Target maximum atomic spin moment for Fe2TeS6 (P4_2/mnm): a scan over pressure

At which pressure does Fe2TeS6 (P4_2/mnm) have a maximum atomic spin moment of 0.985 μB, to within 0.050 μB? We address this with LDA calculations in GPAW 26.7.0. Structural relaxation was done separately, using r2SCAN. Only the settings 0, 5, 10, 15 and 20 GPa were available for the runs.

We begin at 0 GPa. The result is 1.834 μB.

Since the first setting lies at one end of the range, a result that is too high leaves only one side open. The search moves to 10 GPa. This run gives 1.000 μB. This is close enough to the target value of 0.985 μB. The search therefore ends.